This search looked for a crystal among 10 crystals that contain copper whose volume per atom came to 34.3 Å³ within 0.6 Å³, calculating each candidate in turn with PBE+U in VASP 6.6.1.

The mean atomic mass was already known for every candidate, as listed below.

| candidate | structure | mean atomic mass (u) |
|---|---|---|
| Eu5CuPb3 | P6_3/mcm | 160.5 |
| Gd2CuGe2O8 | Cm | 50.1 |
| GdMn4Cu3O12 | Im-3 | 38.0 |
| GdCuPbSe3 | Pnma | 110.8 |
| Ti2CrCu6F18 | P-3m1 | 32.3 |
| Mn2CrCu6F18 | P-3m1 | 32.8 |
| LiFeCuO2 | Pnma | 31.7 |
| Gd3Ga4Cu8 | P6_3mc | 83.9 |
| Gd3Cu2Au | Fd-3m | 132.6 |
| V4CuO11 | Cm | 27.7 |

Among crystals that contain copper, a higher mean atomic mass had mostly gone with a larger volume per atom in earlier results, and the candidates were chosen accordingly.

1. Gd2CuGe2O8 was calculated first and gave 12.8 Å³.
2. A result that low called for a higher mean atomic mass. The next candidate, Gd3Cu2Au, with a mean atomic mass of 132.6 u, gave 22.4 Å³.
3. This was too low, so a crystal with a higher mean atomic mass came next: Eu5CuPb3, with 160.5 u. It gave 34.2 Å³.

Eu5CuPb3 met the target with 34.2 Å³, after three runs.